**Selection from crystals of space group I4_1/amd that contain oxygen on the basis of band gap**

A crystal with a band gap of 4.615 eV, within 0.200 eV, was searched for among 15 crystals of space group I4_1/amd that contain oxygen. To this end, the band gap was computed with the unnamed plane-wave code, using r2SCAN, for one candidate at a time. The following table lists the candidates together with their formation energy, taken from earlier calculations.

```
candidate  formation energy (eV/atom)
LiAlO2                         -2.939
ThO2                           -3.937
CaAg2O2                        -1.267
LuAsO4                         -2.586
HfGeO4                         -2.808
SrCu2O2                        -1.526
Ag2PbO2                        -0.457
LiTiO2                         -2.876
Cu2PbO2                        -0.700
ZnCu2O4                        -0.894
LaAgO2                         -2.306
ZnAu2O4                        -0.518
BSbO4                          -1.794
TaGaO4                         -2.574
CaWO4                          -2.821
```

Earlier results for crystals of space group I4_1/amd that contain oxygen show that those with a higher formation energy mostly have a smaller band gap. This trend was used to guide the choice of candidates.

For CaAg2O2, the first candidate, the band gap was calculated as 1.655 eV.

As the value was too low, HfGeO4 was taken next because of its lower formation energy of -2.808 eV/atom. A value of 5.057 eV was obtained.

According to a linear estimate, the target corresponded to a formation energy of about -2.608 eV/atom. The next candidate was LuAsO4 (-2.586 eV/atom), which gave 4.715 eV.

This crystal is therefore the one that was sought, and the search was ended.